### Finding the strain along [001] under uniaxial stress that gave Sr2RuS2O2 (Imm2) a set mean nearest-neighbour distance

Task: find the strain along [001] under uniaxial stress at which the mean nearest-neighbour distance of Sr2RuS2O2 (Imm2) reached 2.3304 Å, within 0.0007 Å. Calculations were run with PBE in VASP 6.6.1. The runs were limited to 0, +0.5, +1 and +1.5 %. No other settings were possible.

First run at +1 %: 2.3258 Å. So far the result was too low. It is known that stretching a crystal usually moves its atoms apart. On that basis +1.5 % was chosen next. It gave 2.3308 Å. This result was close enough to the target of 2.3304 Å, within the tolerance, and the search was finished.